Among 13 crystals of space group R3m, I searched for one with a band gap of 0.905 eV, within 0.060 eV. The calculations used PBE+D3 in CP2K 2026.2, one candidate per run. Before these calculations, the structures were relaxed with PBEsol. The mean atomic mass is already known for each candidate. Here it is:

| candidate | mean atomic mass (u) |
|---|---|
| Ga4InSb5 | 100 |
| Al2AsP | 40 |
| ZnCdTe2 | 108 |
| TlBAsP | 80 |
| ZnHgSeS | 94 |
| AlGa4N5 | 38 |
| Ga5SbAs3P | 73 |
| Al4InP5 | 38 |
| ZnSiN2 | 30 |
| Al3GaIn3P7 | 51 |
| Bi3As5 | 125 |
| Ge3Sn | 84 |
| Al5SbAs3P | 51 |

Earlier results tell us something about crystals of space group R3m. When the mean atomic mass is higher, the band gap is mostly smaller. I relied on that.

Ga5SbAs3P came first. Its band gap is 0.000 eV. The value is too low. Next came ZnSiN2, with a lower mean atomic mass of 30 u. That gives 0.919 eV. This is the one. The search among the crystals stops here.